Searching among crystals that contain nitrogen for a chosen band gap

Using VASP 6.6.1 with r2SCAN0, we calculate the band gap of 8 crystals that contain nitrogen one at a time, until one reaches 4.1 eV within 0.2 eV. Before these calculations, the structures were relaxed with a different method, PBEsol.

The following table shows the mean atomic mass for all candidates, taken as known.

| candidate | mean atomic mass (u) |
|---|---|
| GaAl3N4 (P-43m) | 25.84 |
| Al5InN6 (C2/m) | 27.81 |
| AlN (wurtzite) | 20.49 |
| Rb2Ti2Au2PN3 (Fmm2) | 73.36 |
| GaN (wurtzite) | 41.87 |
| ScAlN2 (C2/m) | 24.99 |
| PtAsN (P2_13) | 94.67 |
| BN (wurtzite) | 12.41 |

The choice is guided by what earlier results show for crystals that contain nitrogen. Within this group, a higher mean atomic mass mostly comes with a smaller band gap.

For PtAsN, the first crystal we calculate, the band gap is 2.2 eV. We are below the target, and a crystal with a lower mean atomic mass comes next: GaN, at 41.87 u. Its result is 4.2 eV. With this, the target of 4.1 eV is met, and the search among the crystals ends.